Density of Sb2Se3 (Pnma) as a function of biaxial strain in the (100) plane

For Sb2Se3 (Pnma), the density should be 5.858 g/cm³, within 0.007 g/cm³. Which biaxial strain in the (100) plane gives this? r2SCAN+D3(BJ) calculations in the unnamed code are used to find out. The choice of setting is limited to -3, -2, -1 and 0 %.

The calculation at 0 % comes first. It gives 5.757 g/cm³. At this point the value is too low. The next setting follows from a known fact: stretching a crystal usually lowers its density. So we take -1 %. This gives 5.814 g/cm³. A straight line through the last two runs reaches the target at about -1.8 %. The nearest available setting is -2 %. It gives 5.862 g/cm³. The result is close enough to 5.858 g/cm³. The search ends after three runs.